## Data on crystals of two elements: selection by electronic permittivity

A crystal with an electronic permittivity of 2.0, to within 0.2, is to be found among 13 crystals of two elements. Each candidate is calculated in turn with r2SCAN in the unnamed code.

The following table lists the candidates together with their minimum direct gap, taken from earlier calculations.

| candidate | structure | minimum direct gap (eV) |
|---|---|---|
| MgF2 | rutile | 8.07 |
| RbBr | rock salt | 4.89 |
| Ga2Te5 | I4/m | 1.36 |
| RbH | rock salt | 3.32 |
| CaF2 | P-62m | 7.86 |
| KH | rock salt | 3.88 |
| CaO | rock salt | 4.57 |
| MgS | P3m1 | 4.14 |
| BaBr2 | Pnma | 4.80 |
| Y2S3 | P-3m1 | 2.48 |
| ZnTe | R3m | 1.81 |
| BN | wurtzite | 8.99 |
| MgS2 | R-3m | 1.43 |

A trend known from earlier results for crystals of two elements was used: a larger minimum direct gap mostly goes with a lower electronic permittivity.

The calculation for the first candidate, ZnTe, yields 7.7.

A crystal with a larger minimum direct gap is required, as the last value is too high. CaF2, whose minimum direct gap is 7.86 eV, yields 2.4.

The straight line through the two latest results indicates a minimum direct gap of about 8.32 eV. Among those left, MgF2, at 8.07 eV, is nearest. It yields 2.0.

The target of 2.0 is matched within the tolerance by this crystal, and the search was closed after three runs.